Search for the biaxial strain in the (001) plane at which BiBrO (P4/nmm) reaches a target effective hole mass

Sought: the biaxial strain in the (001) plane at which BiBrO (P4/nmm) has an effective hole mass of 1.190 mₑ, within 0.010 mₑ. Calculated with PBE+D3(BJ) in VASP. Runs are possible only at the following settings: 0, +0.8, +1.6 and +2.4 %.

At +0.8 % the result is 1.087 mₑ. This is too low, and one run does not show which way to go. A second run at 0 % gives 1.019 mₑ. Moving the other way, to +2.4 %, gives 1.298 mₑ. A straight line through the last two runs reaches the target at about +1.47 %. The nearest available setting, +1.6 %, gives 1.186 mₑ. The result is within the tolerance, and the search stops.